Finding a crystal with a given maximum gap near the Fermi level among point defects in crystals that contain titanium

Which of 10 point defects in crystals that contain titanium has a maximum gap near the Fermi level of 1.238 eV, within 0.070 eV? The maximum gap near the Fermi level is calculated for one candidate at a time, with PBE in Quantum ESPRESSO.

Each candidate has a known change in volume per atom from earlier calculations. See the table.

| candidate | crystal structure | defect | change in volume (%) |
|---|---|---|---|
| SrTiO3 | cubic perovskite | N-doped, cell of 40 atoms | 0.55 |
| TiSi4C5 | R3m | P-doped, cell of 40 atoms | 3.07 |
| Ba2ZrTiO6 | P4mm | N-doped, cell of 40 atoms | 0.72 |
| Zr2HfTiO8 | P-42m | 12.5% N | 2.41 |
| BaSrTi2O6 | P4mm | P-doped, cell of 40 atoms | 5.17 |
| Sr2HfTiO6 | I4/m | K-doped, cell of 30 atoms | 0.82 |
| TiGeO4 | P-42_1m | Nb-doped, cell of 24 atoms | 1.99 |
| HfTiSn2S8 | C2/m | Sb-doped, cell of 24 atoms | 8.32 |
| PbTiO3 | P4mm | 25% Ag | -2.11 |
| Sr2TiSnO6 | I4/m | Ag-doped, cell of 40 atoms | -0.34 |

We choose by change in volume per atom. For point defects in crystals that contain titanium, a larger change in volume per atom has mostly gone with a smaller maximum gap near the Fermi level.

First candidate: Sb-doped HfTiSn2S8. Result: 0.418 eV.

The value is too low. A smaller change in volume per atom should help, so we try P-doped BaSrTi2O6 (5.17 %). It gives 0.949 eV.

Linear estimate for the change in volume per atom: about 3.46 %. Nearest remaining candidate: P-doped TiSi4C5, with 3.07 %. Result: 1.198 eV.

The result meets 1.238 eV. This is the crystal we sought, found after three runs.